**Biaxial strain in the (0001) plane as a control on the density of Zn2PCl (P3m1)**

I sought the biaxial strain in the (0001) plane at which the density of Zn2PCl (P3m1) comes to 3.87 g/cm³ with a tolerance of 0.01 g/cm³, running MACE-MPA-0+D3(BJ) calculations in MACE 0.3.16 at several settings. The available data are limited to the settings -3.6, -2.4, -1.2 and 0 %.

A first calculation at 0 % yields 3.68 g/cm³.
It is known that stretching a crystal usually lowers its density. With the current value too low, this points me towards −2.4 %, where the result is 3.81 g/cm³.
On a linear estimate from the last two runs, the target lies at about −3.5 %. The next run was therefore at −3.6 %, which is as close as the settings allow, and it gives 3.87 g/cm³.
This meets the target of 3.87 g/cm³ within the tolerance, which concludes the search.